**Pressure as a handle on the band gap of CaZr2PbO6 (Amm2)**

For CaZr2PbO6 (Amm2), the task is to tune the pressure until the band gap is 4.269 eV to within 0.020 eV. The calculations were done with HSE06@PBE in GPAW. The structures themselves come from an earlier relaxation with PBEsol, not with the method used here. We can only run at 0, 4, 8 and 16 GPa, which means the closest match among those is the best we can report.

The first run, at 16 GPa, gives 3.989 eV. Since the first run used an extreme setting and its value was too low, the search can only move one way from there. The next run, with 8 GPa, gave 4.157 eV.

From the last two runs, a linear estimate gives about 2.7 GPa. The next run is at 4 GPa, the closest setting available, and it gives 4.279 eV. That's within the tolerance, so the search is done.